The aim was an ionisation energy of 7.23 eV for Li2BrCl (P3m1), within 0.01 eV, by adjusting the thickness of a film with (11-20) faces. All runs were PBE calculations in GPAW 26.7.0. These calculations start from structures relaxed earlier with PBEsol. We can run at 4, 8, 12 and 16 Å, but not at anything in between or beyond those.

At 16 Å, the starting point, the result was 7.16 eV. The opening run took the setting at one limit of the range and fell short. Every remaining candidate therefore lay on one side, and 12 Å came next, giving 7.18 eV. That step went the right way but not far enough, so I went further, to 4 Å, which gave 7.46 eV. Since the target falls between what 4 Å and 12 Å gave, I did a run at 8 Å, which lies between the two, and got 7.23 eV. That falls within the tolerance, so no further runs were needed.